### Finding the thickness of a film with (110) faces that gives W (bcc) the density of states near the Fermi level we want

Our goal here is a density of states near the Fermi level of 0.710 states/eV per atom for W (bcc), within 0.010 states/eV per atom. We vary the thickness of a film with (110) faces and calculate each setting with rev-vdW-DF2 in CP2K. We can only run calculations at 6.7, 8.9, 11.2 and 13.4 Å, so those are the settings we have to work with.

At 13.4 Å, our first calculation gives 0.617 states/eV per atom.

Starting at an end of the range, we get a value that is too low. That leaves one direction to search in. 8.9 Å comes next and gives 0.709 states/eV per atom.

We now hit 0.710 states/eV per atom within the tolerance, which finishes the search after two runs.